At which biaxial strain in the (110) plane does the volume per atom of SiGe (zinc blende) come to 22.56 Å³, within 0.06 Å³? Calculations with PET-MAD-S 1.6 in UPET answer this. Keep in mind that calculations are possible at 0, +1.2, +2.4 and +3.6 % only.

The first run, at 0 %, gives 21.40 Å³. So far the result is too low, and it is known that stretching a crystal usually gives it more volume. The search therefore continues with +1.2 % and obtains 21.79 Å³. The last two runs, joined by a straight line, point to about +3.6 %. At +3.6 %, the nearest setting available, the result is 22.59 Å³. That is close enough to 22.56 Å³ to lie within the tolerance, so the search stops after three runs.

To summarise, the next table shows all of these runs in the order they were performed.

| strain (%) | volume per atom (Å³) |
|---|---|
| 0 | 21.40 |
| 1.2 | 21.79 |
| 3.6 | 22.59 |